The target is a uniaxial stress of -1.121 GPa for Mg3Sb2 (P-3m1), with an accepted deviation of 0.100 GPa. The required strain along [0001] under uniaxial stress is found from a series of PBEsol calculations in the unnamed plane-wave code. Only the settings -1.6, -0.8, +0.8 and +1.6 % are available for runs.

A first calculation at +1.6 % yields 1.106 GPa. So far the result is too high. It is known that more stretching needs more tensile stress. The search is therefore moved to +0.8 %, and 0.545 GPa is obtained.

A linear estimate places the target at about -1.58 %. Since -1.6 % is the nearest setting available, the next run is made there, with a result of -1.176 GPa. The search is complete after three runs: the setting -1.6 % gives -1.176 GPa, which meets the target of -1.121 GPa.